Steering CuBr (zinc blende) towards a target mean nearest-neighbour distance through the pressure

Calculations with SevenNet-0, run in SevenNet 0.13.0, are used to find the pressure that brings the mean nearest-neighbour distance of CuBr (zinc blende) to 2.4448 Å, allowing 0.0010 Å either way. The choice is limited, as the calculations can be carried out only at 0, 0.5, 1, 1.5 and 2 GPa.

The opening run is made at 0 GPa and returns 2.4671 Å.
So far the value is too high. Since pressure usually brings the atoms closer together, the next setting to try is 1 GPa, which gives 2.4523 Å.
On a straight line through the last two points, the target falls at about 1.51 GPa. The closest setting we can use is 1.5 GPa, and it yields 2.4453 Å.
The run at 1.5 GPa, with 2.4453 Å, meets the target, so we can stop after three runs.

The table below lists every calculation described above, in the order in which it was carried out.

| pressure (GPa) | mean nearest-neighbour distance (Å) |
|---|---|
| 0 | 2.4671 |
| 1 | 2.4523 |
| 1.5 | 2.4453 |